The target is a strain normal to the plane of −1.61 % for ZrHfTi2Mo2N6 (Pm), with a tolerance of 0.20 %. The biaxial strain in the (001) plane is varied, and each setting is calculated with PBE in VASP 6.6.1. Only the values -2, -1, +1 and +2 % can be sampled in the calculations.

The search begins at +1 %, which gives −0.85 %. The value so far is too high. We know that a crystal that is stretched in a plane usually gets thinner across it. The next run therefore used +2 %. It gave −1.68 %. This value is close enough to the target. The search is complete after two runs. By interpolation, the value would be exactly −1.61 % at about +1.92 %.